Adjusting pressure to reach a specified change in volume per atom in Ti2AlO4 (spinel)

For Ti2AlO4 (spinel), the pressure is varied until the change in volume per atom comes to -2.40 %, within 0.20 %. The calculations use PBEsol in VASP 6.6.1. Only the settings 3, 6, 9 and 12 GPa are available for runs.

The first run, at 12 GPa, gives -4.72 %.

The value from the first run, taken at a range limit, is under the target. The search continues on the one open side with 9 GPa, which gives -3.64 %.

From the last two runs, a linear estimate gives roughly 5.6 GPa. The closest setting that can be used is 6 GPa. It yields -2.50 %.

This is within the tolerance, and the search ends after three runs.